## TaNbC (P3m1): the biaxial strain in the (0001) plane that gives the wanted mean nearest-neighbour distance

For TaNbC (P3m1), the biaxial strain in the (0001) plane giving a mean nearest-neighbour distance of 2.1786 Å (within 0.0010 Å) is determined by a series of LDA runs in SIESTA. No settings other than -1.5, -0.75, 0, +0.75 and +1.5 % were considered in the runs.

A first run at −1.5 % gives 2.1531 Å. The result is too low, and stretching a crystal usually moves its atoms apart. The next setting is therefore −0.75 %, for which 2.1595 Å is obtained. The target is estimated at about +1.49 % by a straight line through the last two points. A run at +1.5 %, the nearest available setting, gives 2.1791 Å. This result lies within the tolerance, so no further runs are made.